### Which of the films with (11-20) faces that contain selenium has the wanted minimum direct gap?

Among 11 films with (11-20) faces that contain selenium, we look for one with a minimum direct gap of 1.498 eV, within 0.040 eV. The minimum direct gap is calculated with PBEsol using Quantum ESPRESSO 7.5, for one candidate after another.

The table below lists the mean nearest-neighbour distance of each candidate, taken from earlier calculations.

```
candidate,crystal structure,film,mean nearest-neighbour distance (Å)
Cd5Se2S3(11-20),R3m,8.4 Å,2.4999
Zn2SeS(11-20),R3m,3.9 Å,2.2768
Zn2CdSe3(11-20),P3m1,4.1 Å,2.4025
ZnHg4Se5(11-20),R3m,4.3 Å,2.5160
ZnHgSe2(11-20),P3m1,6.2 Å,2.4510
LaSeF(11-20),P6_3/mmc,6.3 Å,2.4907
MgCdSe2(11-20),R3m,8.5 Å,2.5464
Zn2Cd3Se2S3(11-20),R3m,6.1 Å,2.3790
MgHg2SeS2(11-20),P3m1,8.4 Å,2.4733
SnPbSeS(11-20),R3m,6.3 Å,2.6400
Zn3Cd2SeS4(11-20),R3m,7.9 Å,2.3470
```

Among films with (11-20) faces that contain selenium, earlier results show a general pattern: where the mean nearest-neighbour distance is larger, the minimum direct gap is mostly smaller. This helps guide the search. The first candidate is MgHg2SeS2(11-20), with a minimum direct gap of 1.203 eV. That is too low, so the next candidate should have a smaller mean nearest-neighbour distance: Zn2CdSe3(11-20), at 2.4025 Å. It gives 2.180 eV. A straight line through the last two results puts the target at a mean nearest-neighbour distance of about 2.4519 Å. Of the remaining candidates, ZnHgSe2(11-20) comes nearest, with 2.4510 Å, and gives 1.495 eV. With this result the search ends: this crystal is the one that was looked for.